Determination of the biaxial strain in the (001) plane that gives HfV2 (cubic Laves) a specified density

To establish the biaxial strain in the (001) plane that gives HfV2 (cubic Laves) a density of 9.483 g/cm³, within 0.008 g/cm³, a series of SevenNet-0 calculations is run in SevenNet. Calculations are available only at -2, -1, 0, +1 and +2 %.

The first run, at 0 %, gives 9.507 g/cm³.
The value obtained so far is too high. Since stretching a crystal usually lowers its density, the next setting is +1 %, which gives 9.469 g/cm³.
Between the neighbouring settings 0 % and +1 % the result passes through 9.483 g/cm³, but neither setting gives a value within the tolerance. The closest result, 9.469 g/cm³, belongs to +1 %. A linear estimate places the target at about +0.6 %.